## Finding the biaxial strain in the (0001) plane that gives Sn2SeS3 (P3m1) a chosen band gap

At which biaxial strain in the (0001) plane does the band gap of Sn2SeS3 (P3m1) reach 0.439 eV, within 0.020 eV? Calculations with PBEsol+D3 in GPAW answer this. The calculations used structures relaxed beforehand with PBE+D3(BJ). Calculations are available only at -3.6, -2.4, -1.2 and 0 %.

The search starts at 0 %. This gives 0.559 eV. A result that is too high at an extreme setting leaves settings on one side only. The search therefore continued with -2.4 %. This run gave 0.330 eV. By a linear estimate, the target lies at about -1.3 %. The run is made at -1.2 %, the nearest possible setting. It yields 0.446 eV. At -1.2 %, the result of 0.446 eV meets the target of 0.439 eV. The search ends after three runs.